At which biaxial strain in the (100) plane does the volume per atom of Hf2VWO8 (Cmmm) come to 12.3 Å³, within 0.1 Å³? This is answered by r2SCAN calculations carried out in the unnamed code. The settings available for runs are limited to -1, 0, +1 and +2 %.

The calculation at 0 % yields 11.9 Å³. It is known that stretching a crystal usually gives it more volume. With the current value too low, +2 % was therefore chosen next, and 12.3 Å³ was obtained. The target is met at +2 % with 12.3 Å³. In all, two runs were made.